## The uniaxial stress of MgSiN2 (Pna2_1) as a function of strain along [100] under uniaxial stress

The aim here is to find the strain along [100] under uniaxial stress that gives MgSiN2 (Pna2_1) a uniaxial stress of 2.48 GPa, within 0.50 GPa. I ran the calculations with PBE in VASP 6.6.1. Runs can be done at -2, -1, +1 and +2 % and at no other setting.

The first run, at -1 %, gave -2.40 GPa. At this point the result was too low. It is known that more stretching needs more tensile stress, and that told me which side to search on. The next setting was +2 %, with a result of 4.89 GPa. Following a straight line through the last two runs leads to about +1.0 %. The nearest available setting, +1 %, gave 2.44 GPa. Since this lies within the tolerance, no further runs were needed. The search took three runs in total.